Screening of crystals of two elements by density

The task is to find a crystal with a density of 4.11 g/cm³, within 0.20 g/cm³, among 11 crystals of two elements. Calculations run one by one with PBE in Quantum ESPRESSO.

Already available for all candidates: the mean atomic mass.

| candidate | mean atomic mass (u) |
|---|---|
| TiSi2 (Fddd) | 34.68 |
| AlIn (R-3m) | 70.90 |
| IrSb3 (Im-3) | 139.38 |
| YTe (rock salt) | 108.25 |
| BN (NiAs type) | 12.41 |
| ScBr3 (ReO3 type) | 71.17 |
| LiP5 (Pna2_1) | 26.97 |
| GeC (zinc blende) | 42.32 |
| GaPt (P2_13) | 132.40 |
| Nb3In (Pm-3n) | 98.38 |
| NbN (zinc blende) | 53.46 |

Guide for this search: among crystals of two elements, those with a higher mean atomic mass mostly have a higher density. This comes from earlier results.

The search starts with Nb3In, which gives 8.67 g/cm³. That is too high. Next comes a crystal with a lower mean atomic mass: GeC, at 42.32 u. It gives 5.76 g/cm³. The value is too high, so the search moves to a lower mean atomic mass. BN has 12.41 u, and its result is 3.78 g/cm³. The two latest results on a straight line point to a mean atomic mass near 17.40 u. Of the remaining crystals, LiP5 is closest, with 26.97 u. It gives 2.31 g/cm³. The rule of thumb fails for LiP5. Other factors besides the mean atomic mass matter. The search continues. Since the result falls short of the target, the next candidate has a higher mean atomic mass. I took TiSi2 (34.68 u) and obtained 4.06 g/cm³. This crystal fits. The search is complete after five runs.